The question is which of 9 films with (10-10) faces has an ionisation energy of 5.04 eV, within 0.10 eV. The ionisation energy is calculated for one candidate at a time with PBEsol in Quantum ESPRESSO. From earlier calculations, the band gap of the candidates is as follows.

```
candidate         crystal structure              film  band gap (eV)
AlP(10-10)                 wurtzite            16.7 Å           1.71
BN(10-10)                  wurtzite             8.8 Å           3.70
CaMgO2(10-10)                  R-3m             3.7 Å           2.48
RhAgO2(10-10)              P6_3/mmc             5.3 Å           0.20
MgZnO2(10-10)                  R-3m             3.5 Å           1.48
Li6SbAs(10-10)                 R-3m             3.9 Å           0.25
Na3Bi(10-10)               P6_3/mmc             4.7 Å           0.22
AlGaCu2O4(10-10)              P-3m1            10.1 Å           0.96
SiC(10-10)                   P6_3mc  10.7 Å, H-capped           2.46
```

The selection relies on a trend found earlier for films with (10-10) faces: a larger band gap mostly accompanies a higher ionisation energy.

Starting with Na3Bi(10-10), one obtains 2.76 eV. The result falls short of the target. The next candidate is therefore SiC(10-10), whose band gap is larger at 2.46 eV. Its result is 4.99 eV. This crystal is therefore the one sought, and the search ends.